We have 12 crystals that contain indium and want the one whose band gap is 1.24 eV, give or take 0.08 eV. Each candidate is calculated separately with WC in SIESTA. The crystal structures were relaxed beforehand with PBE, not with the method used for these values.

For each candidate the mean atomic mass is already available:

```
candidate   structure  mean atomic mass (u)
Sc2InN3          Immm                 41.13
Sc4GaInN6        Pmmn                 37.37
Ga2InSbN2        P3m1                 67.34
AlInBAs3         P3m1                 62.90
KInH2O2          Amm2                 31.32
ScInO3            R3c                 41.55
InCuO2            R3m                 52.59
AlIn5N6          P31m                 57.09
YAlInN3          P2_1                 45.45
Al6InAs6P        Imm2                 54.09
Al3Ga2InN6       P3m1                 34.94
InCd2AgSe4         Cm                 95.42
```

Looking at earlier results for crystals that contain indium, the ones with a higher mean atomic mass mostly show a smaller band gap, so the mean atomic mass serves as a guide in the choice.

First up is ScInO3, with a band gap of 2.59 eV.

To bring the value down, the next candidate needs a higher mean atomic mass. That is Ga2InSbN2, with 67.34 u, which gives 0.00 eV.

A straight line through the last two results puts the target at a mean atomic mass of about 54.99 u. Of the remaining candidates, Al6InAs6P comes nearest (54.09 u), and it gives 1.24 eV.

So this crystal is the one, found after three runs.